One at a time, 15 crystals that contain nickel are calculated with PBE in VASP 6.6.1 until one has a maximum atomic spin moment of 1.526 μB, within 0.100 μB. The table lists the mean nearest-neighbour distance of each candidate from earlier calculations.

<table>
<tr><th>candidate</th><th>mean nearest-neighbour distance (Å)</th></tr>
<tr><td>Fe2Co3Ni2Pd (Pmm2)</td><td>2.5004</td></tr>
<tr><td>FeCoNi9Pt (P3m1)</td><td>2.4851</td></tr>
<tr><td>ZnCdNi4O8 (I-4m2)</td><td>1.9643</td></tr>
<tr><td>Ni2Ru (antifluorite)</td><td>2.4364</td></tr>
<tr><td>CrNi4 (I4/m)</td><td>2.4667</td></tr>
<tr><td>Co2NiCu (R-3m)</td><td>2.4849</td></tr>
<tr><td>CoNiPd2 (P-6m2)</td><td>2.6257</td></tr>
<tr><td>CoNiPdRu (Pmmm)</td><td>2.5864</td></tr>
<tr><td>Na2VNiO4 (C2/m)</td><td>2.0675</td></tr>
<tr><td>Mn5NiGeSn (Amm2)</td><td>2.5065</td></tr>
<tr><td>FeNi (C2/m)</td><td>2.4609</td></tr>
<tr><td>Fe2CoNi2Pd2Pt (Pmmm)</td><td>2.5915</td></tr>
<tr><td>MnCoNiPd (Pmm2)</td><td>2.5004</td></tr>
<tr><td>ScNiSi (Pnma)</td><td>2.4822</td></tr>
<tr><td>NdNiAuSi3 (P-6m2)</td><td>2.6000</td></tr>
</table>

For crystals that contain nickel, earlier results link a larger mean nearest-neighbour distance to a larger maximum atomic spin moment in most cases, which guides the choice of candidate.

First comes CoNiPdRu, which gives 1.828 μB.

This is more than the target, which points toward a smaller mean nearest-neighbour distance. Mn5NiGeSn, with 2.5065 Å, gives 2.039 μB.

Mn5NiGeSn does not follow the rule of thumb: its result is further from the target. Other factors besides the mean nearest-neighbour distance play a part, and the search continues. To bring the result down, the search picks a crystal with a smaller mean nearest-neighbour distance: FeNi (2.4609 Å). It gives 2.642 μB.

Against the rule of thumb, FeNi moved the result away from the target. The mean nearest-neighbour distance alone does not decide, and the search continues. Since the value lies above the target, we choose Na2VNiO4, a crystal with a smaller mean nearest-neighbour distance (2.0675 Å). It returns 1.472 μB.

Being close enough to 1.526 μB, this crystal ends the search.